# Search over pressure for a target volume per atom in Sn2SeS (Amm2)

The question addressed here is what pressure gives Sn2SeS (Amm2) a volume per atom of 26.5 Å³, within 0.1 Å³. It is answered by a sequence of rVV10 calculations in the unnamed plane-wave code. Calculations are available only at the following settings: 0, 0.5, 1 and 2 GPa.

A first calculation at 0 GPa returns 26.9 Å³. So far the result is too high. It is known that pressure lowers the volume per atom. The search therefore moves to 1 GPa, which yields 26.1 Å³.

The straight line defined by the last two runs meets the target at approximately 0.50 GPa. The next run is therefore made at 0.5 GPa, the nearest available setting, giving 26.5 Å³. With this result inside the tolerance, the search is complete after three runs.